We want the biaxial strain in the (0001) plane at which the minimum direct gap of Li2BrCl (P3m1) reaches 5.18 eV, within 0.01 eV, and we find it with PBE calculations in Elk 10.4.9. Before these calculations, we relax the crystal structures with a different method, PBEsol. We can only run calculations at -1, 0, +1 and +2 %, so those are the settings we have to work with.

We start at 0 % and get 5.21 eV.

We're above the target, but with a single run we can't tell which direction helps. So we run at -1 % and get 5.18 eV.

We now hit 5.18 eV within the tolerance, which finishes the search after two runs.